Which of 10 films that contain lithium has an ionisation energy of 6.01 eV, within 0.09 eV? We calculate the ionisation energy with r2SCAN in VASP, one candidate at a time. Before these calculations, the crystal structures had been relaxed with a different method, PBE. The following table collects the band gap of each candidate from earlier calculations.

| candidate | crystal structure | film | band gap (eV) |
|---|---|---|---|
| LiGaO2(110) | P4/mmm | 6.4 Å | 1.03 |
| LiAlO2(11-20) | R-3m | 8.5 Å | 4.19 |
| Li3Al2GaO6(10-10) | P31m | 13.9 Å | 2.34 |
| Li2CuO2(010) | Immm | 3.7 Å | 1.12 |
| Li2HIO(001) | Pnma | 9.9 Å | 4.37 |
| Li3PS4(100) | I-42m | 14.0 Å | 2.32 |
| Li2AlGaO4(010) | C2/m | 7.2 Å | 3.08 |
| LiSbSe2(010) | Cm | 11.4 Å | 0.83 |
| LiCl(11-20) | wurtzite | 13.7 Å | 6.58 |
| Li2NbBiO6(11-20) | R-3 | 10.5 Å | 1.06 |

Earlier results for films that contain lithium show that those with a larger band gap mostly have a higher ionisation energy. We can use this to guide our choice.

1. Starting with LiSbSe2(010), we get an ionisation energy of 5.13 eV.
2. Since the value falls short, we look for a larger band gap. Li3PS4(100) has 2.32 eV, and its result is 6.04 eV.

We are now close enough to the target of 6.01 eV, and this crystal is the one we wanted.